We search for the biaxial strain in the (001) plane that brings the volume per atom of Ge3SnTeSe3 (Pm) to 27.905 Å³ within 0.050 Å³, using rVV10 in the unnamed plane-wave code. The available runs cover 0, +0.8, +1.6 and +2.4 % and no settings in between.

The first run, at +2.4 %, gives 28.227 Å³. The current result is too high, and stretching a crystal usually gives it more volume. The search therefore tries +1.6 % next and obtains 27.921 Å³. That meets the target of 27.905 Å³ within the tolerance, and the search stops.